At which pressure does the lattice parameter c of La2ScAlO6 (P4/mmm) come to 7.7083 Å, within 0.0030 Å? Calculations with PBEsol in Quantum ESPRESSO 7.5 answer this. Results are available for 0, 1.5, 3 and 4.5 GPa, and nowhere in between.

First, at 0 GPa: 7.7267 Å. The value so far is too high. Since pressure usually shortens the lattice parameters, the next run uses 1.5 GPa, which gives 7.7072 Å. That result is close enough to 7.7083 Å, and the search stops after two runs. Between the runs, an interpolation places exactly 7.7083 Å at about 1.42 GPa.